The question is which pressure gives SnS2 (CdI2 type) a lattice parameter c of 5.735 Å, with a tolerance of 0.020 Å. Runs with PET-MAD-S 1.6+D3(BJ) in UPET 0.3.1 settle it. The setting must come from the list 0, 1.5, 3, 4.5 and 6 GPa, as these are the only values at which a run is possible.

We start the search at 6 GPa, which gives 5.449 Å. The value so far is too low. Since pressure usually shortens the lattice parameters, the next run moves to 3 GPa, which gives 5.620 Å. A straight line through the two latest runs meets the target near 1.0 GPa. The closest setting on offer is 1.5 GPa. It returns 5.744 Å. The value falls within the tolerance, which concludes the search.